We look for the strain along [100] under uniaxial stress that gives Sc3CoC4 (Immm) a volume per atom of 10.76 Å³, to within 0.01 Å³. Each run is a PBEsol calculation in VASP. For this search, the available settings are -3, -2, -1 and 0 %. Values in between cannot be calculated.

We start at 0 %. The result is 10.82 Å³. Our value is too high. Because stretching a crystal usually gives it more volume, the search moves toward -2 %. That run gives 10.71 Å³. A straight line through the last two runs reaches the target near -1.1 %. The closest available setting is -1 %. It gives 10.76 Å³. This is within the tolerance. The search ends.